Using VASP 6.6.1 with PBEsol, a series of runs for Si3N4 (P6_3/m) was made to locate the biaxial strain in the (0001) plane that gives a minimum direct gap of 4.195 eV to within 0.010 eV. Runs are restricted to -1.6, -0.8, 0, +0.8 and +1.6 %.

The search begins at 0 %, where the result is 4.380 eV. Because the value is too high and one point alone gives no direction, the next run is placed at -0.8 %. It yields 4.309 eV. Joining the last two runs by a straight line gives an estimate of about -2.08 %, and the closest setting that can be used, -1.6 %, gives 4.197 eV. That is close enough to 4.195 eV, and the search concludes after three runs.